## Finding a target Young's modulus among crystals with the Heusler structure

Target: a Young's modulus of 114.28 GPa, within 6.00 GPa, among 17 crystals with the Heusler structure. Calculations are PET-OMAD-S in UPET, one candidate per run. The mean nearest-neighbour distance for every candidate is known from previous runs. Here they are:

| candidate | mean nearest-neighbour distance (Å) |
|---|---|
| ZrGaNi2 | 2.61 |
| TiAlPd2 | 2.68 |
| VInFe2 | 2.55 |
| Ga2RhRu | 2.59 |
| LiCu2Si | 2.46 |
| ScAlPd2 | 2.73 |
| ScZn2Au | 2.73 |
| HfAlPd2 | 2.75 |
| ZrCdAg2 | 2.88 |
| YInCu2 | 2.83 |
| LuTlCu2 | 2.82 |
| V2AlRe | 2.60 |
| Sc2ZnCd | 2.95 |
| ZrAlCu2 | 2.67 |
| YPd2Pb | 2.94 |
| LiTa2Mo | 2.73 |
| ZrInNi2 | 2.70 |

I go by a trend among crystals with the Heusler structure: a larger mean nearest-neighbour distance usually comes with a lower Young's modulus.

The first candidate is ZrInNi2, and its Young's modulus comes out as 145.65 GPa.

Above target. Next candidate: LuTlCu2, mean nearest-neighbour distance 2.82 Å, which is larger. It gives 82.92 GPa.

Linear estimate: mean nearest-neighbour distance about 2.76 Å. Nearest remaining: HfAlPd2, 2.75 Å. Result: 68.71 GPa.

Against the rule of thumb, HfAlPd2 took the result further from the target, which shows the mean nearest-neighbour distance is not all that matters. To bring the value up I chose ScZn2Au, whose mean nearest-neighbour distance of 2.73 Å is smaller. Its result is 110.84 GPa.

Good enough: this crystal meets the target, and it took four runs.